This workflow looks for the biaxial strain in the (010) plane that brings the density of WMo6 (Fmmm) to 11.631 g/cm³, with a tolerance of 0.020 g/cm³. The calculations use EAM in LAMMPS 22 Jul 2025. Only the settings -3, -2, -1 and 0 % can be computed.

The starting point is 0 %, and the result there is 11.486 g/cm³. The next setting follows from the fact that stretching a crystal usually lowers its density. Since the value so far is too low, the run is made at -2 %, and the result is 11.758 g/cm³. A linear estimate from the last two results places the target near -1.1 %. The next run is therefore at -1 %, the closest setting available, and it gives 11.620 g/cm³. With this result inside the tolerance, the workflow stops, having used three runs in total.